Tuning the strain normal to the plane of VRuO4 (P2_1/c) through the biaxial strain in the (001) plane

The question is at what biaxial strain in the (001) plane the strain normal to the plane of VRuO4 (P2_1/c) equals -0.73 %, give or take 0.20 %. Each run is a PET-OMAD-S calculation in UPET 0.3.1. The choice is limited to -2, -1, +1 and +2 %. Settings in between can't be run.

Run one is at -1 % and yields 0.85 %. So far the result is too high. We know that a crystal that is stretched in a plane usually gets thinner across it. That points to +1 %, which gives -0.83 %. That is within the tolerance, so the search stops here. If exactly -0.73 % is wanted, interpolation between runs points to about +0.88 %.